Our goal is a crystal with a density of 6.55 g/cm³, within 0.50 g/cm³, chosen from 11 crystals of space group P6_3/mmc. The calculations use r2SCAN in the unnamed plane-wave code, and we run them for one candidate at a time. The following table gives the mean atomic mass of each candidate. These values are known before the search begins.

| candidate | mean atomic mass (u) |
|---|---|
| NbPt3 | 169.54 |
| GaRu3Ge2 | 86.37 |
| Ba3SbN | 109.55 |
| Zr2SN2 | 48.50 |
| LiGaO2 | 27.17 |
| OsB2 | 70.62 |
| Cr3Ge | 57.15 |
| Zr2GaC | 66.05 |
| Zr2S | 71.50 |
| Ti3GeC2 | 40.04 |
| HfOs2 | 186.32 |

Earlier results for crystals of space group P6_3/mmc show that those with a higher mean atomic mass mostly have a higher density as well. We can use this to guide our choice among the candidates.

1. We start with Ti3GeC2, whose density comes out as 5.42 g/cm³.
2. Since the value is too low, a crystal with a higher mean atomic mass is chosen next. This is Zr2SN2, with 48.50 u, and it gives 5.52 g/cm³.
3. Too low. So the next pick has a higher mean atomic mass. Zr2GaC, with 66.05 u, gives 6.45 g/cm³.

Because this result is within the tolerance, this crystal is the one we were looking for.